Calculations with PBEsol in VASP were used to determine the biaxial strain in the (0001) plane at which the band gap of Na2WSnO6 (R-3) reaches 2.728 eV, within 0.010 eV. No settings other than -1.5, -0.75, 0, +0.75 and +1.5 % were considered in the calculations.

The search is started at 0 %, where 2.858 eV is obtained. The value is too high. Since one run does not show which way to go, a second run is made at +0.75 %. It gives 2.797 eV. The last two runs, joined by a straight line, place the target at about +1.60 %. At +1.5 %, the nearest setting available, 2.734 eV is obtained. The target 2.728 eV is thereby reached within the tolerance, and no further runs were made.